### A chosen electron affinity sought among single layers

For 13 single layers, the aim was to find one with an electron affinity of 3.07 eV, within 0.06 eV. The electron affinity was obtained one candidate at a time, with PBE0@PBE in GPAW 26.7.0. Before these calculations, the structures were relaxed with PBE+D3(BJ).

Listed below is the band gap of each candidate, taken from earlier calculations.

| candidate | band gap (eV) |
|---|---|
| Hf2SnSe3S3 | 1.913 |
| ZrHf2Se4S2 | 2.037 |
| HfS2 | 2.797 |
| GaSBr | 3.008 |
| GeP | 2.985 |
| Zr3HfSe8 | 1.918 |
| NbS2Cl2 | 3.276 |
| Ge2AsP | 2.786 |
| As2Se3 | 1.894 |
| WMoTe4 | 2.315 |
| MgPb3I8 | 4.082 |
| Mg2SnBr6 | 4.358 |
| Bi4Te2Se3S | 1.860 |

For single layers, a larger band gap has been found in earlier results to go mostly with a smaller electron affinity. The choice was guided by this.

1. The first calculation was done for GeP and gave an electron affinity of 3.30 eV.
2. Too high a result was obtained, and the next candidate, NbS2Cl2, was picked for its larger band gap of 3.276 eV. Its result is 3.10 eV.

With this value the target of 3.07 eV is reached within the tolerance, and this crystal was taken as the answer after two runs.